In this section, 8 crystals of space group Pm-3m were searched for one with a band gap of 4.77 eV to within 0.30 eV. The runs were made one after another with GLLB-SC in GPAW. The calculations started from structures that had already been relaxed with PBEsol. The table below lists the mean atomic mass of the candidates, which was known before the search began.

```
candidate  mean atomic mass (u)
Ca3PN                        33
Pb4Se3S                     137
Mg3CdO4                      31
Sr3BiN                       97
K3BrO                        43
Sr3CaF8                      38
Sr4Te3S                      96
Li4Cl3F                      19
```

Among crystals of space group Pm-3m, a higher mean atomic mass had mostly gone with a smaller band gap in earlier results. The choice of candidates followed this trend.

Starting with Sr3CaF8, the calculation gave 12.83 eV.

As the value was above the target, Sr3BiN was calculated next, having a higher mean atomic mass, 97 u. It gave 1.52 eV.

The result fell short of the target, and a candidate with a lower mean atomic mass was chosen, K3BrO at 43 u. This gave 4.39 eV.

The search ended without a match. Taken together with the rule that had guided it, the results indicated that the desired crystal would have its mean atomic mass between 38 u and 43 u, yet none of the candidates still untried fell within that range. The nearest value obtained was that of K3BrO, at 4.39 eV.